This page tracks a search among 12 crystals of space group P-3m1. The goal is a density of 7.4 g/cm³, give or take 0.4 g/cm³. Candidates are calculated one by one with SevenNet-0 in SevenNet 0.13.0.

Known values of mean atomic mass for the candidates:

```
candidate  mean atomic mass (u)
V2CrWN4                    49.2
CuIr                      127.9
Mn3Co2Ni                   56.9
VMo2N3                     47.5
Gd2O3                      72.5
AlNi2                      48.1
Nb4BCO2                    53.3
HfTa2C3                    96.1
In3Sb2As                  110.5
HfGeO4                     52.5
Co2Rh                      73.6
Ca2PbH6                    32.6
```

Earlier results for crystals of space group P-3m1 show a trend. Those with a higher mean atomic mass mostly have a higher density. We use this to guide the choice. Candidate 1 is HfGeO4. It gives 3.4 g/cm³. Since the value is too low, we look for a higher mean atomic mass. HfTa2C3 has 96.1 u. It gives 13.7 g/cm³. A linear estimate from the last two points suggests a mean atomic mass near 69.4 u. The closest remaining crystal is Gd2O3, at 72.5 u. The result is 8.3 g/cm³. Since the value is too high, we look for a lower mean atomic mass. Mn3Co2Ni has 56.9 u. It gives 7.6 g/cm³. The result is close enough to the target. So this crystal is the one we wanted.